This search looks for the share of Ga replaced by Sc that gives GaCuO2 (R-3m) a lattice parameter c of 17.131 Å, allowing 0.006 Å. All runs are done in VASP with PBEsol. The settings at which a run can be performed are 0, 33.3, 66.7 and 100 %, and no intermediate values are available.

The first run, at 0 %, gives 17.143 Å.

Because the starting setting lies at the edge of the range and its result is too high, the remaining settings all lie on one side. Of these, 33.3 % is run next and yields 17.113 Å.

Final state of the search: no setting within the tolerance. The results for the neighbouring settings 0 % and 33.3 % enclose 17.131 Å. Of the two, 0 % comes closest, at 17.143 Å. The straight-line estimate for reaching the target is about 13 %.